The question for Al2Ga3InN6 (Cm) is which biaxial strain in the (001) plane puts its volume per atom at 11.63 Å³, allowing 0.03 Å³ either way. We find out with PET-OMat-S+D3(BJ) calculations in UPET. Calculations were possible only at -2, -1, 0, +1 and +2 %.

At -2 %, the first calculation gives 11.48 Å³. The value so far is too low. Since stretching a crystal usually gives it more volume, the next setting should lie on the side that corrects this, so we try 0 %, which gives 11.77 Å³. The straight line through the last two points meets the target at roughly -1.0 %. At -1 %, the closest available setting, the result is 11.63 Å³. This run, at -1 %, gives 11.63 Å³ and meets the target, so we stop after three runs.

For reference, every run from this section is collected in the following table, in the order it was carried out.

| strain (%) | volume per atom (Å³) |
|---|---|
| -2 | 11.48 |
| 0 | 11.77 |
| -1 | 11.63 |